## Matching a target change in volume per atom among chlorine-doped crystals

Calculations with PBEsol in the unnamed plane-wave code were made for one candidate after another, to find among 10 chlorine-doped crystals one with a change in volume per atom of 1.4 % within 0.1 %. Before the search, the distance to the site's neighbours of each candidate was known from earlier calculations. The values were these.

| candidate | crystal structure | defect | mean distance to neighbours (Å) |
|---|---|---|---|
| KY2CuS4 | Cmcm | Cl-doped, cell of 32 atoms | 2.86 |
| CdGeP2 | I-42d | Cl-doped, cell of 32 atoms | 2.74 |
| Ba2ZrTiO6 | Fm-3m | Cl-doped, cell of 40 atoms | 2.34 |
| CaCuO2 | P4/mmm | Cl-doped, cell of 32 atoms | 2.11 |
| Sc2O3 | C2/m | Cl-doped, cell of 30 atoms | 2.51 |
| GeSnSeS3 | P1 | Cl-doped, cell of 36 atoms | 2.60 |
| Mg2Zn3Te5 | R3m | Cl-doped, cell of 40 atoms | 2.69 |
| SiC | zinc blende | Cl-doped, cell of 54 atoms | 2.34 |
| NbS | NiAs type | Cl-doped, cell of 36 atoms | 2.60 |
| CdCuAgSnSe4 | I-4 | Cl-doped, cell of 40 atoms | 2.69 |

In earlier results for chlorine-doped crystals, those with a larger distance to the site's neighbours had mostly shown a smaller change in volume per atom. The candidates were selected on this basis.

The first candidate was Cl-doped Sc2O3, with a change in volume per atom of 2.6 %. This was too high, so a crystal with a larger distance to the site's neighbours came next: Cl-doped Mg2Zn3Te5, with 2.69 Å. It gave -0.4 %. Since the value was below the target, the search moved to a smaller distance to the site's neighbours with Cl-doped GeSnSeS3, at 2.60 Å, which gave 1.3 %. After three runs, Cl-doped GeSnSeS3 was found to meet the target of 1.4 %, with 1.3 %.